Mg3As2 (Pn-3m): steering its volume per atom with the biaxial strain in the (001) plane

Which biaxial strain in the (001) plane brings the volume per atom of Mg3As2 (Pn-3m) to 24.0 Å³, give or take 0.1 Å³? Runs with SCAN in VASP 6.6.1 settle it. The available runs cover 0, +0.8, +1.6 and +2.4 % and nothing in between.

A first run at 0 % returns 23.2 Å³. The value so far is too low. Since stretching a crystal usually gives it more volume, the next setting to try is +1.6 %, which gives 23.7 Å³. Treating the change between the last two runs as linear, we expect the target near +2.56 %. The run at +2.4 %, the nearest available, gives 24.0 Å³. This lies close enough to the target to end the search.